Find the biaxial strain in the (0001) plane for which the mean nearest-neighbour distance of NbMoN2 (P6_3/mmc) equals 2.175 Å, within 0.003 Å. The calculations use PBE and run in Quantum ESPRESSO 7.5. Calculations are available only at -3, -1.5, 0, +1.5 and +3 %.

First, a run at 0 %. This gives 2.180 Å. We have a value that is too high. It is known that stretching a crystal usually moves its atoms apart. This points to -3 % as the next setting. That run gives 2.154 Å. The results at -3 % and 0 % lie on either side of the target. We try -1.5 %, which lies between them. The result is 2.166 Å. No setting meets the tolerance. The target 2.175 Å falls between the results for -1.5 % and 0 %, which are neighbouring settings. The closer of the two is 0 %. It gives 2.180 Å. A linear estimate puts the target at about -0.5 %.

We now collect the runs in one table. They appear in the order in which they were made.

| strain (%) | mean nearest-neighbour distance (Å) |
|---|---|
| 0 | 2.180 |
| -3 | 2.154 |
| -1.5 | 2.166 |